Dependence of the mean nearest-neighbour distance of Si11Ge3 (Imm2) on the strain along [100] under uniaxial stress

For Si11Ge3 (Imm2), the strain along [100] under uniaxial stress is varied until the calculated mean nearest-neighbour distance equals 2.358 Å within 0.001 Å. All runs use PBEsol in VASP. Calculations are available only at the settings -1.5, 0, +1.5 and +3 %.

The first run, at 0 %, gives 2.367 Å. At this stage the value was too high. It is known that stretching a crystal usually moves its atoms apart. The search therefore turned to -1.5 %, and the result was 2.357 Å.

This is close enough to the target of 2.358 Å, and the search stops. Exactly 2.358 Å would correspond, by interpolation between the runs, to about -1.35 %.